Locating the thickness of a film with (110) faces at which BaS (rock salt) attains a given minimum direct gap

We seek the thickness of a film with (110) faces at which the minimum direct gap of BaS (rock salt) equals 1.72 eV to within 0.04 eV. The calculations use PBE as implemented in CP2K 2026.2. Runs are limited to 6.7, 11.2, 15.7 and 20.2 Å, and no intermediate settings are available.

We begin at 20.2 Å, which gives 1.92 eV.

At the extreme setting used first, the value was too high. Settings on one side are therefore the only ones left, and 15.7 Å was tried next. It gave 1.89 eV.

Moving further in the same direction, to 6.7 Å, is the next step, since the last one was right but insufficient. It gives 1.08 eV.

The target is bracketed by the runs at 6.7 Å and 15.7 Å. A calculation at 11.2 Å, in between, yields 1.71 eV.

The target value is thus reached within the tolerance, and the search ends at this point.